Here is the question. At which pressure does the volume per atom of AlIn4P5 (Imm2) reach 22.938 Å³, within 0.100 Å³? We answer it with PBEsol calculations in CP2K. The catch is that runs exist for 0, 2, 4, 6 and 8 GPa and for nothing in between.

The first run is at 0 GPa. It gives 24.638 Å³. Right now we are too high. From physics, pressure lowers the volume per atom. So the next run should use 4 GPa. That run gives 23.398 Å³.

Use the last two points for a linear estimate. That gives about 5.5 GPa. The available setting nearest to it is 6 GPa, with 22.886 Å³. That result falls inside the tolerance. The search ends here, with three runs in total.